### Adjusting shear strain between [110] and [001] to reach a target mean nearest-neighbour distance for BeTe (zinc blende)

Which shear strain between [110] and [001] gives BeTe (zinc blende) a mean nearest-neighbour distance of 2.411 Å, within 0.002 Å? Each run is an LDA calculation in VASP. Only the settings 0, +2.25, +4.5 and +6.75 % are open for runs.

First run at +2.25 %: 2.400 Å.

This is too low, but one point gives no direction. Trying 0 %, which gives 2.412 Å.

This is within the tolerance, so the search ends.

Interpolated, the setting for exactly 2.411 Å is about +0.19 %.